We want to find, among 11 crystals that contain lead, one whose minimum direct gap is 0.475 eV to within 0.100 eV. Each candidate is calculated in turn with PBEsol in GPAW 26.7.0. For each candidate, the formation energy is known from earlier work, and the table below summarises it.

```
candidate	formation energy (eV/atom)
CaZr2PbO6 (Amm2)	-2.9295
Li2ZrPbSe4 (Pmm2)	-1.0465
Ba3Pb3P4S16 (C2/m)	-0.8343
HfTi2Pb3O9 (P4/mmm)	-2.3889
PbAs2O6 (P-31m)	-1.3184
CsPbF3 (cubic perovskite)	-2.4791
BaZr2PbO6 (I4mm)	-2.9571
WPb2O5 (C2/m)	-1.7241
ZrTi2Pb3O9 (Pm)	-2.4158
SnPb5Te6 (C2/m)	-0.3470
Mg2Pb4TeSe4S (Amm2)	-0.6609
```

Earlier results for crystals that contain lead show that those with a higher formation energy mostly have a smaller minimum direct gap, and this guides which candidate to try next. Starting with WPb2O5, the minimum direct gap is 3.059 eV. The target lies below this value. The next crystal should have a higher formation energy, and Mg2Pb4TeSe4S, at -0.6609 eV/atom, is chosen. Its result is 0.531 eV. That matches the target of 0.475 eV closely enough, and this crystal is the one the search was after.